The question here is at which biaxial strain in its plane the maximum zone-centre phonon frequency without LO shift of BN (single layer) reaches 1311 cm⁻¹, within 9 cm⁻¹. Calculations with GFN1-xTB in tblite 0.8.0 answer it. Since the calculations can only be done at -1, 0, +1 and +2 %, the question really comes down to which of these settings gets closest.

The first run, at 0 %, gives 1254 cm⁻¹.

The value is too low, but a single run cannot show which way the setting should change. A second run at +1 % gives 1195 cm⁻¹.

The last two points, joined by a straight line, hit the target at about -1.0 %. The nearest setting to that is -1 %, which comes out at 1315 cm⁻¹.

Since this is within the tolerance, the search is finished, with three runs in total.

The table below collects all of these runs, in the sequence in which they were carried out.

| strain (%) | max. phonon at Γ, no LO shift (cm⁻¹) |
|---|---|
| 0 | 1254 |
| 1 | 1195 |
| -1 | 1315 |